Calculations with PBEsol in VASP are used to search 9 crystals of four elements for one with a mean nearest-neighbour distance of 1.899 Å, within 0.030 Å. Only one candidate is calculated at a time. For all candidates, the mean atomic mass is known in advance. The values are as follows.

```json
[
  {"candidate": "Al2Au2SeS3", "structure": "C2", "mean atomic mass (u)": 78},
  {"candidate": "Ga2In2AsP3", "structure": "Amm2", "mean atomic mass (u)": 67},
  {"candidate": "CuGe4Te2Se3", "structure": "R3m", "mean atomic mass (u)": 85},
  {"candidate": "AlIn6Sb4P3", "structure": "R3m", "mean atomic mass (u)": 93},
  {"candidate": "In4CdP4S", "structure": "R3m", "mean atomic mass (u)": 73},
  {"candidate": "MgScPtSi", "structure": "P6_3mc", "mean atomic mass (u)": 73},
  {"candidate": "Ca2AgBiO4", "structure": "Pmc2_1", "mean atomic mass (u)": 58},
  {"candidate": "KAg2BN2", "structure": "I4/mmm", "mean atomic mass (u)": 49},
  {"candidate": "Na2AlGaF8", "structure": "Amm2", "mean atomic mass (u)": 25}
]
```

Among crystals of four elements, a higher mean atomic mass has mostly been found to go with a larger mean nearest-neighbour distance. The choice of candidates is guided accordingly. A first calculation is made for Ga2In2AsP3, giving 2.430 Å. As the result is too high, Na2AlGaF8 is taken next, its mean atomic mass of 25 u being lower. The calculation gives 1.919 Å. Since the target of 1.899 Å is met within the tolerance, this crystal is taken as the answer.